The question is at which biaxial strain in the (110) plane the Fermi velocity of TaNbC2 (P4/mmm) reaches 8.35 ×10⁵ m/s, within 0.02 ×10⁵ m/s. We answer it with optB88-vdW calculations in CP2K. Structural relaxation was done separately, with PBEsol, ahead of the calculations reported here. Keep in mind that the calculations are available at -1, 0, +1 and +2 % and at no other settings.

Run 1 is at 0 % and yields 8.62 ×10⁵ m/s. The value is above the target. With only one point we cannot tell the direction, so we try +1 %, which gives 8.48 ×10⁵ m/s. The last two runs suggest, by a straight line, a setting of about +1.9 %. At +2 %, the closest available, the result is 8.35 ×10⁵ m/s. With 8.35 ×10⁵ m/s at +2 %, the value is close enough to 8.35 ×10⁵ m/s, and the search ends.